**Selecting from crystals of space group I4_1md that contain oxygen on the basis of maximum atomic spin moment**

The aim is to identify, from 9 crystals of space group I4_1md that contain oxygen, a crystal whose maximum atomic spin moment equals 1.672 μB with a tolerance of 0.080 μB. Candidates are calculated one after another with PBE in VASP. For each candidate, the volume per atom is already available from earlier calculations and is reported below.

```
candidate  volume per atom (Å³)
NbVO4                     11.14
TaVO4                     11.24
HfVO4                     11.36
TiTaO4                    11.51
NbCrO4                    11.06
FeSbO4                    11.28
VSnO4                     11.34
TiNbO4                    11.40
VCrO4                      9.92
```

Among crystals of space group I4_1md that contain oxygen, previous calculations show that a larger volume per atom generally accompanies a smaller maximum atomic spin moment. The selection is informed by this correlation. We begin with TiNbO4, for which the maximum atomic spin moment is 0.333 μB. With the value too low, a smaller volume per atom is sought, and NbVO4 (11.14 Å³) is selected. It returns 1.685 μB. The target is reproduced within the tolerance, and this crystal is accordingly selected.